### Finding the pressure that gives CaGa5 (F-43m) a target lattice parameter a

At which pressure does the lattice parameter a of CaGa5 (F-43m) come to 7.768 Å, within 0.005 Å? Calculations with WC in SIESTA 5.4.2 answer the question. For this question, the data set offers runs at 0, 0.5, 1 and 2 GPa and nowhere else.

A first run at 0 GPa returns 7.807 Å. So far the result is too high. Because pressure usually shortens the lattice parameters, the next run uses 0.5 GPa and obtains 7.782 Å. A straight line through the two latest runs hits the target at roughly 0.78 GPa. At 1 GPa, the nearest available setting, the result is 7.759 Å. No setting meets the target. The results at 0.5 GPa and 1 GPa, two neighbouring settings, bracket 7.768 Å, but neither lies within the tolerance. The closest is 1 GPa, with 7.759 Å, and a straight line between the two results reaches the target at about 0.80 GPa.